## Reaching a target mean nearest-neighbour distance in InS (single layer) by adjusting the strain along the line at right angles to a shortest lattice vector under uniaxial stress

The question is at which strain along the line at right angles to a shortest lattice vector under uniaxial stress the mean nearest-neighbour distance of InS (single layer) reaches 2.5357 Å, within 0.0007 Å. Calculations with PBE in GPAW are used to answer it. The accessible settings are limited to -1.6, -0.8, 0, +0.8 and +1.6 %.

Starting at 0 %, the calculation returns 2.5465 Å. Because stretching a crystal usually moves its atoms apart, the search can respond to a value that is too high in a definite way. It continues with -0.8 %. That run gives 2.5408 Å. A linear estimate based on the two most recent runs gives about -1.52 %. The nearest setting available is -1.6 %, and the result there is 2.5354 Å. With 2.5354 Å at -1.6 %, the target is met. The search ended after three runs.